Among 11 crystals of three elements, the search is for a crystal with a minimum direct gap of 3.11 eV, within 0.08 eV, and the candidates are taken one by one and calculated with PBE+D3(BJ) using GPAW.

Previous calculations supply the formation energy of all candidates considered here, which are listed in the following table.

```
candidate	formation energy (eV/atom)
HfTiCl8 (P2)	-1.818
CdSiAs2 (I-42d)	-0.074
LaAlO3 (R3m)	-2.399
Zr5SeS9 (P3m1)	-1.656
Bi4Te3S3 (Cm)	-0.326
Ga2HgTe4 (I-4)	-0.266
Hf3Se5S (P3m1)	-1.395
ZrHfS6 (Pm)	-1.388
TaPF8 (Cmmm)	-2.513
Hf4SeS7 (P3m1)	-1.655
Sc2Br3F3 (R3)	-2.874
```

The choice of candidates is guided by earlier results for crystals of three elements, in which the minimum direct gap is mostly smaller where the formation energy is higher.

1. The search begins with CdSiAs2, whose minimum direct gap comes out as 0.64 eV.
2. With the value too low, the next choice is Sc2Br3F3, which has a lower formation energy of -2.874 eV/atom and gives 3.16 eV.

This crystal is therefore the one that was sought, and the search ends here.